Sought: a crystal, out of 9 crystals with the wurtzite structure, whose minimum direct gap is within 0.100 eV of 0.727 eV. Method: HSE06. Program: VASP. One candidate per run. The calculations used structures previously relaxed with PBEsol. Candidates and their known mean atomic mass:

| candidate | mean atomic mass (u) |
|---|---|
| BP | 21 |
| ZnS | 49 |
| SiSn | 73 |
| InSb | 118 |
| InP | 73 |
| AlAs | 51 |
| GeC | 42 |
| AgCl | 72 |
| CuCl | 49 |

The selection uses a trend seen in earlier results for crystals with the wurtzite structure: a higher mean atomic mass mostly comes with a smaller minimum direct gap.

Run 1: InSb, minimum direct gap 0.452 eV. This is too low, so a crystal with a lower mean atomic mass is next: SiSn, with a mean atomic mass of 73 u. It gives 0.762 eV. With a deviation from 0.727 eV inside the tolerance, this crystal is the one sought.